This memo records a search for the biaxial strain in the (001) plane at which FeNi6Os (C2/m) has a maximum atomic spin moment of 2.96 μB, within 0.01 μB, using PBE in the unnamed code. The accessible settings are limited to -3, -1.5, 0, +1.5 and +3 %.

A first calculation at 0 % returns 2.92 μB. This is below the target. One run does not show which direction to go, so a second run is made at −3 %. It gives 2.84 μB. Drawing a straight line through the last two points puts the target near +1.5 %. The run at +1.5 %, the closest available setting, gives 2.94 μB. The last two runs, joined by a straight line, give an estimate of about +2.4 %. The next run is at +3 %, the nearest setting available, and gives 2.96 μB. This satisfies the tolerance, so no further runs are needed. Total: four runs.

The runs are summarized below in the sequence in which they were carried out.

| strain (%) | max. spin moment of an atom (μB) |
|---|---|
| 0 | 2.92 |
| −3 | 2.84 |
| 1.5 | 2.94 |
| 3 | 2.96 |